You want to know which of 11 sheets that contain sulfur comes to an ionisation energy of 5.002 eV, give or take 0.060 eV. I work through them one at a time with PBE in PySCF. I relaxed the crystal structures beforehand with PBE+D3(BJ), a different method from the one behind these values.

Here is the band gap for each candidate, as known from earlier calculations.

| candidate | form | band gap (eV) |
|---|---|---|
| Mo2Se3S | 2 layers | 1.2 |
| Au2WS4 | 2 layers | 0.9 |
| PtS2 | single layer | 1.9 |
| WS2 | 2 layers | 1.4 |
| WMoS4 | 2 layers | 1.2 |
| MoS2 | 4 layers | 0.9 |
| WSeS | 4 layers | 0.9 |
| HfS2 | 3 layers | 1.2 |
| Hf3SeS5 | single layer | 1.2 |
| In2SeS | 2 layers | 1.2 |
| SnS2 | single layer | 1.6 |

Among sheets that contain sulfur, a larger band gap mostly goes with a higher ionisation energy, according to earlier results. That guides which candidate I try.

For WMoS4, the first candidate, the ionisation energy comes out at 5.361 eV. Since the result lies above the target, I pick Au2WS4, whose band gap is smaller at 0.9 eV. It gives 4.963 eV. It falls within the tolerance, so this crystal is the one, found after two runs.